This study searches for the strain along [111] under uniaxial stress that brings the minimum optical phonon frequency of InP (zinc blende) to 329 cm⁻¹, to within 1 cm⁻¹, using GFN1-xTB calculations in tblite. Runs can be performed at -2, -1, +1 and +2 %, and at no settings in between.

We start at −2 %, where the calculation yields 336 cm⁻¹.

The opening run sat at one end of the available settings, and the value it produced was too high. The remaining candidates all lie on one side, so +1 % comes next. Its result is 329 cm⁻¹.

The value is close enough to the target, and the search ends after two runs.